We want to know the strain along [1-100] under uniaxial stress for which the transverse strain of MgCdS2 (P3m1) comes to -0.276 % within 0.030 %. Calculations with PBE, carried out in VASP 6.6.1, will tell us. You are limited to the settings -1, -0.5, +0.5 and +1 %, and no runs can be made at values in between.

The first calculation, at +1 %, yields -0.344 %. Since the value is too low and a crystal that is stretched in one direction usually shrinks across it, there is no need to test settings on the other side. The next run, at +0.5 %, produces -0.172 %. The search ends without a match. The neighbouring settings +0.5 % and +1 % give results on either side of the target of -0.276 %, but neither falls within the tolerance. The closer of the two is +1 %, with -0.344 %, and a straight line between the two results would reach the target at about +0.80 %.